Using PBE in VASP 6.6.1, the biaxial strain in the (10-10) plane was adjusted from run to run to bring the strain normal to the plane of AlGaO3 (R-3) to 0.9 %, within 0.2 %. The available settings are limited to -2.4, -1.2, +1.2 and +2.4 %.

Starting at +1.2 %, the value obtained is -0.8 %.

The value so far is too low. Since a crystal that is stretched in a plane usually gets thinner across it, the next run used -1.2 %, which gave 0.8 %.

The result at -1.2 %, 0.8 %, is within tolerance. In total, two runs were needed.